The mean nearest-neighbour distance of RbKAl2Ge2O8 (P3) depends on the biaxial strain in the (0001) plane. We look for the biaxial strain in the (0001) plane at which it equals 1.935 Å, within 0.001 Å. All runs use r2SCAN in VASP 6.6.1. Only the settings 0, +1, +2 and +3 % are available for the calculations.

Start with a run at 0 %. This gives 1.926 Å. Physics helps here: stretching a crystal usually moves its atoms apart. The current value is too low. So we move to +1 %. Its result is 1.930 Å.

A straight line through the last two runs reaches the target at about +2.3 %. The nearest available setting is +2 %. It gives 1.935 Å. That is close enough to 1.935 Å. No further run is needed.